# Finding a crystal with a target longitudinal speed of sound among crystals that contain niobium

Suppose we need a longitudinal speed of sound of 7.54 km/s, within 0.10 km/s, and have 8 crystals that contain niobium to choose from. Using PET-OMat-S in UPET, we calculate the longitudinal speed of sound of one candidate after another.

This table lists the known mean atomic mass of each candidate.

```
candidate              mean atomic mass (u)
TaNbC2 (P-6m2)                        74.47
Zr2Nb3C2N3 (R3m)                      52.72
TiNbVSi6 (P2)                         40.03
TaNbAsP (Imm2)                        94.94
NbInPt (half-Heusler)                134.27
Nb5TeSeS2 (Cm)                        81.69
Zr2TiNbN4 (P4/mmm)                    47.41
TaNb4Ru5 (P2/m)                      105.79
```

In earlier results for crystals that contain niobium, the longitudinal speed of sound mostly falls as the mean atomic mass rises, so a higher mean atomic mass points to a lower longitudinal speed of sound. This guides our choice.

We start with TiNbVSi6. Its longitudinal speed of sound comes out as 8.14 km/s. This lies above the target. A crystal with a higher mean atomic mass comes next, namely Zr2Nb3C2N3 (52.72 u), and the result is 7.66 km/s. That is too high, so the next crystal should have a higher mean atomic mass: TaNbC2, with 74.47 u. It gives 6.24 km/s. After three runs, we stop. The results and the search rule point to a mean atomic mass between 52.72 u and 74.47 u for the wanted crystal. No candidate left untried has a value there. The nearest we found was 7.66 km/s, for Zr2Nb3C2N3.